At which biaxial strain in the (001) plane does the volume per atom of CaF2 (fluorite) equal 13.563 Å³, within 0.050 Å³? Calculations with PBEsol in GPAW settle it. The search is limited to 0, +1.5, +3 and +4.5 %. Runs cannot be made at any other setting.

The search starts at 0 %. The result is 13.307 Å³. So far the result is too low. Since stretching a crystal usually gives it more volume, the search moves to +3 %. That run gives 13.897 Å³.

The last two runs suggest, on a straight line, a setting of about +1.3 %. The nearest available one is +1.5 %. At +1.5 %, the value is 13.596 Å³. This is within the tolerance. The search ends.